The task is to pick from 9 crystals of space group Pmmm the one whose density of states near the Fermi level comes within 0.010 states/eV per atom of 0.704 states/eV per atom. Calculations with LDA in GPAW 26.7.0 are run for one candidate at a time.

We start from what earlier calculations have already established, namely the volume per atom of each candidate, given in the table that follows.

```
candidate    volume per atom (Å³)
Ga4CuRu                    14.915
Ti3TaSi2Ge2                14.826
Ti3VSi2Ge2                 14.115
Ti3NbSi2Ge2                14.825
Pt3SnS4                    19.550
TaNbW2                     16.074
Zn3SiTe                    20.253
TiNbSi2                    14.531
CoNiIrW                    12.160
```

Earlier results for crystals of space group Pmmm show that volume per atom and density of states near the Fermi level mostly move in opposite directions, so that a larger volume per atom tends to go with a smaller value of density of states near the Fermi level. We use this to guide the choice among the candidates. Beginning with Ti3TaSi2Ge2, we find 0.607 states/eV per atom. Since the result is too low, we choose Ti3VSi2Ge2, whose volume per atom of 14.115 Å³ is smaller. The calculation gives 0.661 states/eV per atom. We are below the target and therefore move to a smaller volume per atom. For CoNiIrW, at 12.160 Å³, we find 0.710 states/eV per atom. The result meets the condition, so this is the crystal sought, found after three runs.